## Share of C replaced by N and the mean nearest-neighbour distance of HfC (rock salt)

For HfC (rock salt), the share of C replaced by N is varied until the mean nearest-neighbour distance reaches 2.2845 Å, within 0.0040 Å. Each value comes from MS2 in VASP 6.6.1. The calculations can be run at 0, 25, 50, 75 and 100 % and at no other settings.

The search begins at 0 %, with a result of 2.3060 Å. 25 % is tried next and gives 2.2917 Å. It was the only direction left, because the first run used an extreme setting and its value was too high. The change was in the right direction but too small. A run at 50 % yields 2.2718 Å. The search ends without a match. The target of 2.2845 Å falls between the results of the neighbouring settings 25 % and 50 %, and both miss it by more than the tolerance. 25 % comes closest, at 2.2917 Å. Linear interpolation puts the target near 34 %.